Solution: tuning the transverse strain of ZrTaNbN3 (Amm2) through the strain along [100] under uniaxial stress

I search for the strain along [100] under uniaxial stress at which the transverse strain of ZrTaNbN3 (Amm2) comes to 0.245 %, accepting a deviation of 0.040 %. Each run is a PBEsol calculation in VASP 6.6.1. The settings available to me are -1.5, -0.75, +0.75 and +1.5 %, and nothing in between.

Starting at +0.75 %, I get -0.163 %. With the value too low, I use the fact that a crystal that is stretched in one direction usually shrinks across it and pick -0.75 % next. This gives 0.173 %. The result improved but is not there yet, so I continue in the same direction to -1.5 %, finding 0.357 %. Between the neighbouring settings -1.5 % and -0.75 % the result passes the target of 0.245 %, but neither comes close enough. The nearest is -0.75 % at 0.173 %. Interpolating linearly, I estimate the target would be reached at about -1.04 %.

Here is the full list of runs, kept in the order I ran them.

<table>
<tr><th>strain (%)</th><th>transverse strain (%)</th></tr>
<tr><td>0.75</td><td>-0.163</td></tr>
<tr><td>-0.75</td><td>0.173</td></tr>
<tr><td>-1.5</td><td>0.357</td></tr>
</table>